**Locating the biaxial strain in the (0001) plane at which ZnSiN2 (R-3m) attains a target minimum direct gap**

At which biaxial strain in the (0001) plane does ZnSiN2 (R-3m) attain a minimum direct gap of 3.85 eV (tolerance 0.02 eV)? This is addressed with mBJ calculations performed in VASP 6.6.1. Geometries were taken from a preceding PBEsol relaxation. Calculations are available only at the following settings: -1.6, -0.8, 0, +0.8 and +1.6 %.

At -0.8 %, the initial calculation yields 4.20 eV. Too high. To determine the trend, a second run is made at -1.6 %, yielding 4.31 eV. Taking the last two results as linear gives about +1.75 % for the target. The nearest available setting is +1.6 %, with 3.84 eV. This meets the target of 3.85 eV within tolerance, and the search stops.